Which of 9 silver-doped crystals has a substitution energy of 3.90 eV, within 0.10 eV? To find out, we calculate the substitution energy with PBEsol in VASP 6.6.1 for one candidate after another.

We already have the distance to the site's neighbours of every candidate from earlier calculations. These values are:

| candidate | crystal structure | defect | mean distance to neighbours (Å) |
|---|---|---|---|
| HfZnCu2S4 | I-4 | Ag-doped, cell of 32 atoms | 2.4748 |
| CuInS2 | I-42d | Ag-doped, cell of 32 atoms | 2.4782 |
| YZnGaO4 | R3m | Ag-doped, cell of 28 atoms | 2.1997 |
| ScZnAlO4 | R3m | Ag-doped, cell of 28 atoms | 2.1719 |
| La3BePS4 | P-43m | Ag-doped, cell of 36 atoms | 2.3928 |
| LaInAu | P-62m | Ag-doped, cell of 27 atoms | 2.9808 |
| Al3NiPtRh | Amm2 | Ag-doped, cell of 24 atoms | 2.6664 |
| RuB2 | Pmmn | Ag-doped, cell of 48 atoms | 2.2679 |
| BaCu2As2 | I4/mmm | Ag-doped, cell of 25 atoms | 2.6136 |

In earlier results for silver-doped crystals, the substitution energy was mostly lower when the distance to the site's neighbours was larger. The next candidate is chosen with this in mind. First we calculate Ag-doped Al3NiPtRh, which gives 1.22 eV. Since the value falls short of the target, Ag-doped RuB2 was taken next because of its smaller distance to the site's neighbours of 2.2679 Å. The result is 4.54 eV. A linear estimate from the last two results points to a distance to the site's neighbours of about 2.3447 Å. The closest candidate left is Ag-doped La3BePS4, at 2.3928 Å. It gives 2.68 eV. No candidate was found. Going by the results collected and the rule used to choose candidates, a crystal that meets the target would have a distance to the site's neighbours between 2.2679 Å and 2.3928 Å. None of the candidates still untried falls there. The best result, 4.54 eV, belongs to Ag-doped RuB2.